This study searches 15 films that contain tantalum for an ionisation energy of 7.18 eV within 0.10 eV. Each candidate is evaluated in turn with PBE as implemented in VASP.

For each candidate, the mean nearest-neighbour distance is already available from earlier calculations and is reported below.

| candidate | crystal structure | film | mean nearest-neighbour distance (Å) |
|---|---|---|---|
| TaGaO4(010) | Pmc2_1 | 10.0 Å | 1.95 |
| LaTaSi2O8(100) | I-4m2 | 6.9 Å | 1.74 |
| TaAlO4(110) | C2/m | 10.9 Å | 1.85 |
| NaTaO3(001) | Pnma | 8.3 Å | 2.01 |
| K2TaAgS4(010) | Fddd | 13.5 Å | 2.56 |
| Ba2TaBiO6(010) | C2/m | 12.2 Å | 2.14 |
| TaAs(100) | I4_1md | 3.5 Å | 2.54 |
| MgTaNbO6(100) | P4_2nm | 7.2 Å | 1.92 |
| TaNO(001) | P2_1/c | 10.3 Å | 1.98 |
| LiTaO3(0001) | R-3 | 14.5 Å | 1.96 |
| Ta2AsP(010) | Imm2 | 3.4 Å | 2.46 |
| LuTaO4(010) | C2/c | 16.3 Å | 1.95 |
| TaBiO4(110) | I4_1/amd | 8.0 Å | 1.95 |
| YTaO4(001) | P2_1/c | 7.5 Å | 1.96 |
| Li2TaNbO6(010) | Amm2 | 13.3 Å | 1.90 |

The choice of candidates is guided by the observation, from earlier results for films that contain tantalum, that a larger mean nearest-neighbour distance tends to coincide with a lower ionisation energy.

1. The first candidate, NaTaO3(001), gives an ionisation energy of 6.10 eV.
2. With the value too low, a smaller mean nearest-neighbour distance is sought, and LaTaSi2O8(100) (1.74 Å) is selected. It returns 7.16 eV.

The result agrees with 7.18 eV within the tolerance, so this crystal is the one sought.